This section follows a search for the strain along [010] under uniaxial stress that brings the transverse strain of TaW2Mo (P2/m) to 0.381 %, with a tolerance of 0.080 %, based on SevenNet-0 runs in SevenNet. Runs are available at -2, -1, +1 and +2 % and at no other settings, which means the setting in question can only be one of these.

The first run, at +1 %, gives -0.383 %.

It is known that a crystal that is stretched in one direction usually shrinks across it. With the current value too low, this pointed the search toward -2 %, and the run there gave 0.869 %.

A linear estimate from the last two results places the target near -0.8 %. The closest setting available is -1 %, where the value is 0.435 %.

With 0.435 % at -1 %, the target of 0.381 % is met, after three runs in total.